To find where the volume per atom of AlGaAsN (R3m) comes to 16.4 Å³, within 0.1 Å³, we vary the biaxial strain in the (0001) plane and calculate each setting with r2SCAN in VASP 6.6.1. We can compute the crystal only at -0.75, 0, +0.75 and +1.5 %.

Starting at +0.75 %, we get 16.8 Å³.

The current value is too high. It is known that stretching a crystal usually gives it more volume, so the search shifts to −0.75 % and finds 16.4 Å³. The value falls inside the tolerance around the target, which ends the search after two runs.